### Finding the share of O replaced by N that gives BaZrO3 (cubic perovskite) a chosen maximum gap near the Fermi level

At what share of O replaced by N does the maximum gap near the Fermi level of BaZrO3 (cubic perovskite) come to 3.07 eV, within 0.07 eV? To answer this, we carried out PBEsol calculations with GPAW. Runs could be performed only at 0, 4.17, 8.33 and 16.67 %.

A first run at 4.17 % gives 2.43 eV. This falls short of the target. A second run, at 0 %, is needed to see which way the value moves, and it gives 3.12 eV. With this, the target of 3.07 eV is met within the tolerance, and the search is finished after two runs.